Calculations with rVV10 in the unnamed plane-wave code were used to find the share of Se replaced by Bi that brings the lattice parameter b of ZrSe3 (P2_1/m) to 3.805 Å within 0.003 Å. Within this data set, the setting takes the values 0, 4.17, 8.33 and 16.67 % only.

The search starts at 4.17 %, with a result of 3.761 Å.
The value is too low. To determine the direction of change, a second run at 16.67 % was made, which gives 3.740 Å.
The last step went in the wrong direction, so the next run was made on the other side, at 0 %. It gives 3.805 Å.
This meets the target within the tolerance, so the search terminates.